### Shear strain between [110] and [001] as a handle on the minimum direct gap of GaAlN2 (P-4m2)

Here's the question: at which shear strain between [110] and [001] does the minimum direct gap of GaAlN2 (P-4m2) reach 2.74 eV, to within 0.01 eV? We answer it with PBEsol calculations in VASP. The runs available to us cover 0, +1.5, +3 and +4.5 %, and nothing in between.

We start at 0 % and get 2.80 eV. Look at where we started: an end of the range, and the value was already too high. Only one direction is left, so we go to +1.5 %, which gives 2.78 eV. A straight line through the last two runs hits the target at about +4.5 %. The nearest available setting is +4.5 %, and there we get 2.67 eV. From a linear estimate based on the last two runs, the target should be near +2.6 %, so the next run is at +3 %, the nearest available, giving 2.74 eV. Close enough to 2.74 eV, and the search ends after four runs.